### Determination of the biaxial strain in the (111) plane at which SiGe7 (P-43m) attains a specified maximum zone-centre phonon frequency without LO shift

A value of the biaxial strain in the (111) plane is sought for which SiGe7 (P-43m) has a maximum zone-centre phonon frequency without LO shift of 393 cm⁻¹, within 2 cm⁻¹. The maximum zone-centre phonon frequency without LO shift is calculated with PBEsol using GPAW. Only the settings -1.6, -0.8, 0, +0.8 and +1.6 % can be used for runs.

The search is begun at 0 %, where 381 cm⁻¹ is found. This is too low. Since one run does not show which direction to take, a second run is made at +0.8 %, giving 378 cm⁻¹. Since the last step increased the distance to the target, the search is turned to −0.8 %, where 388 cm⁻¹ is obtained. The last two runs, joined by a straight line, put the target at roughly −1.60 %. The run is made at −1.6 %, the nearest available setting, and gives 396 cm⁻¹. Between the neighbouring settings −1.6 % and −0.8 % no further setting is available, and the target of 393 cm⁻¹ falls between their results. Neither result is within the tolerance. The best approximation is 396 cm⁻¹, obtained at −1.6 %. By interpolation along a straight line, the target would be reached at about −1.30 %.